Calculations with PBE, performed in Quantum ESPRESSO 7.5, are used to determine the pressure at which YAl2Si2 (P-3m1) attains a lattice parameter c of 6.5090 Å, within 0.0090 Å. Runs are restricted to the settings 0, 2, 4, 6 and 8 GPa.

Starting at 0 GPa, the calculation gives 6.5651 Å.

At this stage the result was too high. It is known that pressure usually shortens the lattice parameters. Accordingly, the search moved to 2 GPa, where the calculated value was 6.5122 Å.

This result lies within the tolerance, and the search ended.